**Locating a target ionisation energy among films that contain magnesium**

Calculations with PBE in CP2K, one candidate at a time, are to find which of 11 films that contain magnesium has an ionisation energy of 6.258 eV within 0.090 eV. Structural relaxation had been carried out separately, with PBEsol. Earlier calculations give the band gap of each candidate, as listed in the table below.

```
candidate	crystal structure	film	band gap (eV)
Li3Mg4CuN4(101)	–	12 Å, Cu at the surface	1.25
Mg3Zn2O5(100)	C2/m	4.3 Å	0.00
MgSnAs2(11-20)	R3m	8.6 Å	0.65
Mg2Pt3O8(0001)	R-3m	4.8 Å	1.67
MgSiO3(100)	Pnma	9.9 Å	3.50
MgCoF4(010)	Cmmm	6.6 Å	0.81
Mg3NiC4(010)	Immm	4.3 Å	0.63
MgS(001)	–	10 Å, Mg at the surface	2.84
Mg3ZnO4(110)	P4/mmm	4.2 Å	2.33
MgZnO2(11-20)	–	8 Å, Mg at the surface	0.86
MgSnS2(001)	–	10 Å, Sn at the surface	0.69
```

Among films that contain magnesium, a larger band gap has mostly come with a higher ionisation energy in earlier results, which guides the selection. The search starts with Mg3ZnO4(110), which gives 4.932 eV. This result is too low, so a crystal with a larger band gap is taken next: MgSiO3(100), with a band gap of 3.50 eV. It gives 6.442 eV. Since the result lies above the target, the next candidate should have a smaller band gap. The choice is MgS(001) (2.84 eV), giving 5.942 eV. The search ends here. Its guiding rule and the values found so far require a band gap between 2.84 eV and 3.50 eV, a range that none of the untried candidates occupies. The closest value, 6.442 eV, was found for MgSiO3(100).